Which of 9 crystals that contain aluminium has a density of 5.09 g/cm³, within 0.08 g/cm³? The density is calculated with revPBE in Quantum ESPRESSO 7.5, one candidate at a time.

The table below lists each candidate with its mean atomic mass, which is known in advance.

| candidate | mean atomic mass (u) |
|---|---|
| NbAlB4 (Pmmm) | 27.2 |
| AlCu (R-3m) | 45.3 |
| AlInO3 (R32) | 38.0 |
| Ba2TaAlO6 (P4/mmm) | 57.9 |
| TiAlMoC (P-3m1) | 45.7 |
| Zn2AlPd (F-43m) | 66.0 |
| LaYAl2O6 (R32) | 37.8 |
| Nb3AlPtMo3 (R3) | 98.6 |
| La2AlPtSi2 (Imm2) | 92.7 |

To choose among the candidates, we use what earlier results for crystals that contain aluminium show: a higher mean atomic mass mostly comes with a higher density.

The search starts with AlCu, which gives 5.38 g/cm³. That is too high, so the next candidate has a lower mean atomic mass: LaYAl2O6, with 37.8 u. It gives 5.70 g/cm³. The rule of thumb fails for LaYAl2O6, whose result lies further from the target. Something besides the mean atomic mass plays a part, and the search continues. Since the result lies above the target, we turn to a crystal with a lower mean atomic mass. This is NbAlB4, at 27.2 u, and it gives 5.07 g/cm³. NbAlB4 meets the target with 5.07 g/cm³, after three runs.